Determination of the strain along [111] under uniaxial stress at which AlAs (zinc blende) attains a specified volume per atom

The task is to find the strain along [111] under uniaxial stress at which AlAs (zinc blende) has a volume per atom of 22.052 Å³, to within 0.020 Å³. The answer is sought through LDA calculations in CP2K. Calculations are available at the following settings only: -3, -2, -1 and 0 %.

Starting at 0 %, one obtains 22.322 Å³. Given that stretching a crystal usually gives it more volume, a value that is too high points towards −2 %. The run at that setting gives 22.059 Å³. The result meets the target within the tolerance, and the search stops here, after two runs.